How to screen crystals of space group P4/mmm that contain tin for a target density of states near the Fermi level

Here we look for a crystal with a density of states near the Fermi level of 0.422 states/eV per atom, within 0.010 states/eV per atom, among 10 crystals of space group P4/mmm that contain tin. One candidate at a time is calculated with rSCAN using VASP. One detail to keep in mind is that the crystal structures were relaxed with PBEsol before these calculations were made.

Before starting, here is the mean atomic mass of each candidate, which is already known.

```json
[
  {"candidate": "Mn6InSnC2", "mean atomic mass (u)": 59},
  {"candidate": "Mn6SiSnC2", "mean atomic mass (u)": 50},
  {"candidate": "RuSnPb2O6", "mean atomic mass (u)": 73},
  {"candidate": "SiSnSb2", "mean atomic mass (u)": 98},
  {"candidate": "Mn6GaSnC2", "mean atomic mass (u)": 54},
  {"candidate": "LuPtSn2", "mean atomic mass (u)": 152},
  {"candidate": "NaSn", "mean atomic mass (u)": 71},
  {"candidate": "Mn6AlSnC2", "mean atomic mass (u)": 50},
  {"candidate": "NbSnPb2O6", "mean atomic mass (u)": 72},
  {"candidate": "GdPtSn2", "mean atomic mass (u)": 147}
]
```

What do earlier results for crystals of space group P4/mmm that contain tin tell us? Mostly, a higher mean atomic mass goes together with a lower density of states near the Fermi level, and we will let this guide the choice. We begin with Mn6InSnC2. Its calculated density of states near the Fermi level is 0.663 states/eV per atom. That is too high, so next is a crystal with a higher mean atomic mass: SiSnSb2, at 98 u. It gives 0.537 states/eV per atom. The value lies above the target. A crystal with a higher mean atomic mass is therefore next: GdPtSn2, whose mean atomic mass is 147 u. It gives 0.510 states/eV per atom. Because the result is too high, we choose LuPtSn2, whose mean atomic mass of 152 u is higher. Its result is 0.421 states/eV per atom. This is the crystal we were looking for, so the search is finished.